Question: which of 9 crystals of four elements has a mean nearest-neighbour distance of 2.99 Å, within 0.04 Å? The mean nearest-neighbour distance is calculated with rVV10 in VASP 6.6.1, one candidate at a time. The table gives the mean atomic mass, known for all candidates.

<table>
<tr><th>candidate</th><th>mean atomic mass (u)</th></tr>
<tr><td>NbReMo2S8 (P-6m2)</td><td>60.62</td></tr>
<tr><td>WSnSeS3 (P3m1)</td><td>79.62</td></tr>
<tr><td>Sc2GeSb2Te7 (P3m1)</td><td>108.27</td></tr>
<tr><td>Pd2SiGeS6 (Cm)</td><td>50.59</td></tr>
<tr><td>SrPbPI (Pmm2)</td><td>113.17</td></tr>
<tr><td>HfZnGe2O5 (P3m1)</td><td>52.12</td></tr>
<tr><td>H4CSN2 (P-42_1m)</td><td>9.51</td></tr>
<tr><td>ScGaGe2Se5 (P3m1)</td><td>72.75</td></tr>
<tr><td>InGe2SbTe5 (P3m1)</td><td>113.32</td></tr>
</table>

In crystals of four elements, the mean nearest-neighbour distance is mostly larger where the mean atomic mass is higher. Earlier results show this, and we use it to choose.

1. For WSnSeS3, the first candidate, the calculation gives 2.56 Å.
2. The result is below the target. So the next pick is SrPbPI, with a higher mean atomic mass of 113.17 u. It gives 2.91 Å.
3. Since the result is too low, the next candidate has a higher mean atomic mass. This is InGe2SbTe5, with 113.32 u. Its result: 3.02 Å.

The tolerance is met, so this is the crystal we wanted.